This part of the data set asks which of 10 crystals of three elements has a maximum zone-centre phonon frequency without LO shift of 568.9 cm⁻¹, within 20.0 cm⁻¹. The maximum zone-centre phonon frequency without LO shift is calculated for one candidate at a time with PET-MAD-S 1.6 in UPET.

Each candidate's mean atomic mass was available from the start and is listed below.

```
candidate                  mean atomic mass (u)
HfSi4C5 (P3m1)                            35.09
Zn2TeSe (R-3m)                            84.33
TaNbAl6 (P-6m2)                           54.47
PdPtSi2 (Pmc2_1)                          89.42
SrMgSe2 (R-3m)                            67.47
InB2Sb3 (Imm2)                            83.62
ZrSiN2 (P4/mmm)                           36.83
CuAg5Sn2 (Pm)                            105.04
WSiGe (Cmcm)                              94.85
NaTaO3 (cubic perovskite)                 50.39
```

Within crystals of three elements, previous results show an opposite trend between the two properties: as the mean atomic mass increases, the maximum zone-centre phonon frequency without LO shift mostly decreases. The next candidate is chosen with this in mind.

First, TaNbAl6 is calculated. Its maximum zone-centre phonon frequency without LO shift is 374.4 cm⁻¹. Too low, so the next choice is HfSi4C5, whose mean atomic mass is lower (35.09 u). The result is 895.5 cm⁻¹. Drawing a straight line through the last two points gives a mean atomic mass of roughly 47.24 u for the target, and the nearest remaining candidate, NaTaO3 (50.39 u), yields 562.7 cm⁻¹. This crystal meets the target of 568.9 cm⁻¹, which ends the search.